Which of these 16 crystals of three elements has a density of 4.3 g/cm³, within 0.4 g/cm³? I calculated the density one candidate at a time with r2SCAN in the unnamed code.

Here is the known mean atomic mass for every candidate:

| candidate | mean atomic mass (u) |
|---|---|
| Al6Cu5Rh (Pmmm) | 48.54 |
| Ba3Tl2O6 (I4/mmm) | 83.34 |
| Lu2Ge2O5 (P-3m1) | 63.91 |
| CrMo3N4 (P-3m1) | 49.48 |
| AlCuW (Imma) | 91.46 |
| Ta2CN (Cm) | 96.98 |
| CaAu2Sn2 (C2/m) | 134.29 |
| ZrSn3S8 (R-3m) | 58.65 |
| Ni3CuBi2 (P-6m2) | 109.60 |
| CaCu2Se2 (P-3m1) | 65.02 |
| GeSn5N8 (Pm) | 55.59 |
| InCu6Sn (Fm-3m) | 76.85 |
| Ta2CuRu (I4/mmm) | 131.63 |
| CoNi3Ag4 (R3m) | 83.31 |
| LiAsF6 (R-3) | 24.48 |
| ScTaO4 (Pmn2_1) | 48.32 |

Guide for the choice: in earlier results for crystals of three elements, those with a higher mean atomic mass mostly also have a higher density.

First candidate: Ni3CuBi2. Its density comes out at 11.5 g/cm³. That's too high, so next is a crystal with a lower mean atomic mass: ScTaO4, at 48.32 u. It gives 4.1 g/cm³. That is the one. Finished after two runs.